Screening crystals of space group P4/mmm for a given Young's modulus

Among 14 crystals of space group P4/mmm, one with a Young's modulus of 188.8 GPa, within 10.0 GPa, is sought. Calculations use SevenNet-l3i5 in SevenNet, for one candidate at a time.

The table below gives the mean nearest-neighbour distance of every candidate. These values come from earlier calculations.

| candidate | mean nearest-neighbour distance (Å) |
|---|---|
| TiInP2 | 2.6193 |
| LiCuBr2 | 2.7036 |
| Ca2TiNbO6 | 2.1147 |
| NiPt2Sn | 2.8057 |
| Co2RuMo | 2.5989 |
| CsPbIF2 | 2.8835 |
| NaYGe2O6 | 2.0263 |
| NaYSi2O6 | 1.9283 |
| YCd4PO4 | 2.3480 |
| CoNi6Pt | 2.4890 |
| Sr2ZrSnO6 | 2.2348 |
| HfTiCN | 2.2072 |
| Ba2TiWO6 | 2.1877 |
| HfV3N4 | 2.0558 |

Earlier work on crystals of space group P4/mmm shows a trend. A larger mean nearest-neighbour distance mostly comes with a lower Young's modulus. The next candidate is chosen with this in mind. First comes NiPt2Sn. Its result is 138.9 GPa. Since the result is too low, TiInP2 comes next. Its mean nearest-neighbour distance of 2.6193 Å is smaller. The calculation gives 105.1 GPa. The calculation for TiInP2 moved away from the target. So the rule based on the mean nearest-neighbour distance does not always hold. The search proceeds. Since the result is too low, YCd4PO4 comes next. Its mean nearest-neighbour distance of 2.3480 Å is smaller. The calculation gives 81.0 GPa. YCd4PO4 does not follow the rule of thumb. Its result is further from the target. Other factors besides the mean nearest-neighbour distance must matter. We go on. Since the result is too low, NaYGe2O6 comes next. Its mean nearest-neighbour distance of 2.0263 Å is smaller. The calculation gives 254.8 GPa. From the last two results, a linear estimate gives a mean nearest-neighbour distance of about 2.1485 Å. Among the remaining crystals, Ca2TiNbO6 is nearest, at 2.1147 Å. The calculation gives 191.8 GPa. This is the crystal that was sought.